Among 10 crystals that contain arsenic, we look for one with a minimum direct gap of 1.95 eV, within 0.08 eV. Each candidate is calculated in turn, using evGW0@PBEsol in VASP 6.6.1. Before these calculations, the structures were relaxed using r2SCAN, which is not the method used for the values here. We already have the mean atomic mass for all candidates. These values are listed here.

```
candidate         mean atomic mass (u)
B5SbAs4 (R3m)                    47.55
AlGa2As2P (Imm2)                 57.87
B3Sb2As (P3m1)                   58.48
B3AsP2 (P3m1)                    28.22
Ga2InAs2P (Imm2)                 72.51
B5As4P (R3m)                     38.47
AlGa3As3P (Pmm2)                 61.49
GaAl3As4 (P-43m)                 56.29
Ga2BAs2P (Imm2)                  55.18
Ga7As3P4 (R3m)                   59.77
```

Earlier results for crystals that contain arsenic show that those with a higher mean atomic mass mostly have a smaller minimum direct gap. This guides the choice of the next candidate.

The first candidate is B5As4P, with a minimum direct gap of 3.34 eV.

The value exceeds the target, so we turn to a crystal with a higher mean atomic mass. For AlGa3As3P, at 61.49 u, the result is 1.92 eV.

The search is therefore over: this crystal meets the requirement.